**Tuning GdMgHgPt (F-43m) to a chosen mean nearest-neighbour distance by varying the pressure**

Using the unnamed code with PBE, we search for the pressure at which GdMgHgPt (F-43m) has a mean nearest-neighbour distance of 2.9978 Å, to within 0.0020 Å. Runs can be done at 0, 1.5, 3 and 4.5 GPa, but not at any setting in between or beyond.

Our starting point is 1.5 GPa, which gives 3.0130 Å. Physics helps here: pressure usually brings the atoms closer together. As the current value is too high, we move to 3 GPa. The result is 2.9966 Å. That falls close enough to 2.9978 Å, and the search is done. If we interpolate between the runs, the value of exactly 2.9978 Å falls at about 2.89 GPa.